### FeCoPd (P3m1): the strain along [0001] under uniaxial stress required for a given density

It was to be found at which strain along [0001] under uniaxial stress the density of FeCoPd (P3m1) comes to 9.555 g/cm³, within 0.009 g/cm³. For this, calculations were run with EAM in LAMMPS. Calculations are restricted to the settings -2, -1, 0, +1 and +2 %, and no others can be run.

The search was started at 0 %, where 9.644 g/cm³ was obtained. So far the value is too high. The next setting, +1 %, was picked on the side indicated by the fact that stretching a crystal usually lowers its density, and it gave 9.599 g/cm³. A straight line through the last two results gives about +2.0 % for the target. The nearest available setting is +2 %, which gave 9.552 g/cm³. The tolerance is met by this value, so the search was concluded.

All runs described above are listed below in the order in which they were made.

| strain (%) | density (g/cm³) |
|---|---|
| 0 | 9.644 |
| 1 | 9.599 |
| 2 | 9.552 |